For MgZn4S5 (R3m) I look for the biaxial strain in the (0001) plane that brings the volume per atom to 21.41 Å³ within 0.09 Å³. The runs are PET-OMat-S calculations done in UPET 0.3.1. I can only run calculations at the following settings: -3, -1.5, 0, +1.5 and +3 %.

Beginning with 0 %, I get 20.77 Å³. The value so far is too low. Since stretching a crystal usually gives it more volume, I move to +3 %, which gives 21.64 Å³. With the target enclosed by the runs at 0 % and +3 %, I take +1.5 % from the interval between them and obtain 21.21 Å³. Since the settings +1.5 % and +3 % are adjacent and bracket 21.41 Å³ without either coming within the tolerance, no setting satisfies the target. I take +1.5 %, with 21.21 Å³, as the closest result. Linear interpolation between the two suggests about +2.2 %.